Finding the thickness of a film with (100) faces at which RuAs2 (Pnnm) reaches a wanted mean nearest-neighbour distance

Using GPAW with PBE, we search for the thickness of a film with (100) faces at which the mean nearest-neighbour distance of RuAs2 (Pnnm) equals 2.415 Å, allowing 0.002 Å. Runs can be performed at 5.5, 8.2, 11 and 13.7 Å, but not at any intermediate setting.

Our first run is at 11 Å and gives 2.420 Å. Too high so far. To see which way to move, we add a run at 8.2 Å, giving 2.416 Å. The result falls within the tolerance, and no further runs are needed.